Out of 12 crystals that contain mercury we seek one whose density is 5.786 g/cm³ to within 0.200 g/cm³, computing the density for one candidate at a time with MACE-MPA-0 in MACE 0.3.16. As a guide, the mean atomic mass of each candidate, already known, is listed in the following table.

| candidate | structure | mean atomic mass (u) |
|---|---|---|
| Mn2CdHg | Heusler | 105.7 |
| ZnCdHgTe3 | Imm2 | 126.9 |
| InAgHg2Se4 | Cm | 117.5 |
| HgBiO2 | P6_3/mmc | 110.4 |
| MgHgC2O6 | R-3 | 34.5 |
| GdMgHgPt | F-43m | 144.3 |
| ZnHg2SeS2 | P3m1 | 101.6 |
| MnHg5Te4Se2 | Cm | 143.9 |
| ZnCdHg2S4 | P-42m | 88.4 |
| MgHgS2 | P3m1 | 72.3 |
| ScZrAg5Hg | Amm2 | 109.5 |
| Na2HgO2 | I4/mmm | 55.7 |

Earlier results for crystals that contain mercury show that those with a higher mean atomic mass mostly have a higher density. This guides the choice of the next candidate. Starting with InAgHg2Se4, the calculated density is 6.449 g/cm³. The result lies above the target, which points to a lower mean atomic mass. The next candidate is Mn2CdHg, with 105.7 u, and it gives 9.796 g/cm³. With Mn2CdHg the value moved away from the target, contrary to the rule of thumb. The mean atomic mass evidently does not decide everything, and the search goes on. Since the value is too high, the next crystal should have a lower mean atomic mass. The choice is MgHgC2O6, at 34.5 u, and it yields 5.185 g/cm³. Joining the last two results by a straight line gives a mean atomic mass of roughly 43.8 u for the target. The nearest candidate left is Na2HgO2 (55.7 u), and it gives 5.655 g/cm³. This crystal is the one that was looked for, so the search ends here.